Among 12 crystals that contain indium, we seek a crystal whose Fermi velocity equals 3.845 ×10⁵ m/s to within 0.300 ×10⁵ m/s. Candidates are calculated one after the other with PBE, using CP2K 2026.2.

The following table lists the candidates together with their mean nearest-neighbour distance, taken from earlier calculations.

| candidate | structure | mean nearest-neighbour distance (Å) |
|---|---|---|
| AlIn | P4/mmm | 3.08 |
| InSi | I-4m2 | 2.80 |
| GaInSb2 | P4/mmm | 3.17 |
| In3Rh | Cu3Au type | 3.09 |
| InS | CsCl type | 3.02 |
| InBi | P4/nmm | 3.19 |
| HfIn | CsCl type | 3.06 |
| NbInNi2 | P4/mmm | 2.67 |
| InRu | CsCl type | 2.81 |
| NaInPCl | P-6m2 | 2.61 |
| In2PCl | R-3m | 2.88 |
| LiIn2Ru | Heusler | 2.84 |

Within crystals that contain indium, those with a larger mean nearest-neighbour distance have in earlier results mostly shown a higher Fermi velocity. The next candidate is chosen with this in mind.

NbInNi2 is calculated first and gives 3.019 ×10⁵ m/s. Since the value is too low, the search moves to a larger mean nearest-neighbour distance and takes InRu (2.81 Å), which yields 3.651 ×10⁵ m/s. The crystal sought has thereby been found, after two runs in total.